# Selecting from crystals that contain strontium by effective hole mass

This section describes a search among 10 crystals that contain strontium for an effective hole mass of 0.9 mₑ, within a tolerance of 0.1 mₑ. Each candidate was calculated in turn with r2SCAN+D3(BJ)-ATM as implemented in the unnamed code.

For each candidate, the band gap is already known from earlier calculations, as listed below.

| candidate | structure | band gap (eV) |
|---|---|---|
| SrAlGaSe4 | P4/nbm | 2.283 |
| SrMgO2 | P4/mmm | 2.625 |
| SrCl2 | fluorite | 5.986 |
| SrCa4O5 | C2/m | 4.079 |
| SrCdSn2P4 | I-4 | 0.528 |
| SrSnS2 | P2_1/c | 1.548 |
| SrCa2As2 | P-3m1 | 1.889 |
| SrCaTi2O6 | Cmmm | 2.313 |
| SrCaTi2O6 | Amm2 | 2.489 |
| SrCaZr2O6 | Cmmm | 3.849 |

Among crystals that contain strontium, a larger band gap mostly goes with a larger effective hole mass, according to earlier results. This guides which candidate to try next.

Starting with SrCl2, we obtain an effective hole mass of 1.1 mₑ.

Too high a value calls for a smaller band gap. The next candidate is SrCa4O5, at 4.079 eV, and it gives 0.9 mₑ.

This crystal satisfies the target of 0.9 mₑ, which ends the search.